Selecting from films with (110) faces by ionisation energy

The task is to find which of 15 films with (110) faces has an ionisation energy of 6.20 eV, within 0.20 eV. The ionisation energy is calculated for one candidate at a time with PBEsol in VASP.

The following table gives the band gap for each candidate, as obtained in earlier calculations.

```
candidate      crystal structure                    film  band gap (eV)
SiGe3(110)                  C2/m         3.8 Å, H-capped           2.61
Cs2PtBr6(110)              Fm-3m                  15.0 Å           1.29
InBi(110)            zinc blende                   4.7 Å           0.73
Cs2NiO2(110)              I4/mmm                   6.2 Å           1.14
Na3BrCl2(110)             I4/mmm                   5.7 Å           4.79
ZnBeO2(110)                I-42d                   6.0 Å           2.71
InCuTe2(110)               I-42d                   8.7 Å           0.79
HfSnO4(110)               I4_1md                   7.2 Å           2.30
ZnCdTeSe(110)                  –  9 Å, Se at the surface           1.26
SiS2(110)                  I-42d                  11.4 Å           2.40
NaSi2N3(110)              Cmc2_1                  14.3 Å           3.17
NaBr(110)              rock salt                  12.5 Å           3.64
TaGaO4(110)             I4_1/amd                   9.1 Å           3.37
ZnSe(110)            zinc blende                   6.0 Å           1.93
K4NiPtH4(110)             P4/mmm                   8.5 Å           0.21
```

To choose the next candidate, the workflow relies on earlier results for films with (110) faces: in these, a larger band gap mostly comes with a higher ionisation energy.

We start with HfSnO4(110), which gives 7.78 eV. Too high, so we choose a smaller band gap. The next candidate is InCuTe2(110) (0.79 eV), which gives 4.72 eV. Fitting a straight line to the last two results places the target at a band gap of about 1.52 eV. Cs2PtBr6(110), at 1.29 eV, is the closest of those left, and its result is 6.34 eV. Its result is within the tolerance, so the search stops here with this crystal as the answer.